**Identifying a crystal with a prescribed formation energy among crystals of space group P4mm that contain sulfur**

Among 10 crystals of space group P4mm that contain sulfur, one with a formation energy of −0.4139 eV/atom within 0.0200 eV/atom is sought. Candidates are calculated one after the other with rev-vdW-DF2 using VASP 6.6.1.

The mean nearest-neighbour distance of each candidate is known from earlier calculations and is listed in the following table.

| candidate | mean nearest-neighbour distance (Å) |
|---|---|
| Mg3CdS4 | 2.496 |
| CdSn3S4 | 2.656 |
| ZnPbS2 | 2.559 |
| CdCu2PbS4 | 2.455 |
| Au2Rh2CS | 2.186 |
| CdCu3S4 | 2.352 |
| MgCu3S4 | 2.349 |
| ZnSnS2 | 2.510 |
| Cd7SnSe6S2 | 2.799 |
| Mg2Hg2Te2SeS | 2.747 |

The choice of candidates draws on earlier results for crystals of space group P4mm that contain sulfur, which indicate that a larger mean nearest-neighbour distance mostly goes together with a lower formation energy.

1. Starting with Mg2Hg2Te2SeS, the calculated formation energy is −0.5360 eV/atom.
2. This value is too low, so a crystal with a smaller mean nearest-neighbour distance is considered next: CdSn3S4, whose mean nearest-neighbour distance is 2.656 Å. It gives −0.4121 eV/atom.

The result matches the target of −0.4139 eV/atom within the tolerance, so this crystal is identified as the one sought.